### Finding the strain along [100] under uniaxial stress that gives MgZnCdO3 (Imm2) the wanted mean nearest-neighbour distance

The task is to find out at which strain along [100] under uniaxial stress the mean nearest-neighbour distance of MgZnCdO3 (Imm2) equals 2.0400 Å, within 0.0006 Å, using calculations with PBE in ABINIT. The available settings are -3, -1.5, 0, +1.5 and +3 %, and runs can only be done at these values.

The first run, at +3 %, gives 2.0420 Å.

The value so far is too high. Since stretching a crystal usually moves its atoms apart, the next run uses +1.5 %, and it gives 2.0400 Å. Good, that lies within the tolerance of the target value. The search ends here.